**Finding the pressure that gives Li2TaNbO6 (R3) a target lattice parameter c**

The target is a lattice parameter c of 13.51 Å for Li2TaNbO6 (R3), with a tolerance of 0.04 Å. We vary the pressure and compute each setting with PBEsol in VASP. The setup permits runs at 0, 3, 6, 9 and 12 GPa. No intermediate or further settings enter the calculation.

We start at 3 GPa and obtain 13.91 Å. The current value is too high. Since pressure usually shortens the lattice parameters, the search moves to 9 GPa, which gives 13.49 Å. That meets the tolerance, so no further run is needed. Interpolating between the runs, we place exactly 13.51 Å at about 8.71 GPa.